# The share of Hf replaced by Zr that gives Hf2TeSe2S (single layer) a chosen band gap

The band gap of Hf2TeSe2S (single layer) should come to 0.394 eV, within 0.002 eV. The share of Hf replaced by Zr that achieves this is sought with r2SCAN in VASP. Runs are possible only at 0, 25, 50, 75 and 100 %.

Starting at 0 % yields 0.474 eV. Already at an end of the range, the first run gave a value that is too high. That leaves settings on one side only. Next is 25 %, which gives 0.434 eV. By a linear estimate, the target lies near 50 %. The next run uses the nearest setting, 50 %, and returns 0.402 eV. That step moved toward the target, not far enough. A run at 100 % yields 0.390 eV. The last two results, joined by a straight line, point to about 83 %. At 75 %, the closest setting, the value is 0.394 eV. Close enough to 0.394 eV. The search stops after five runs.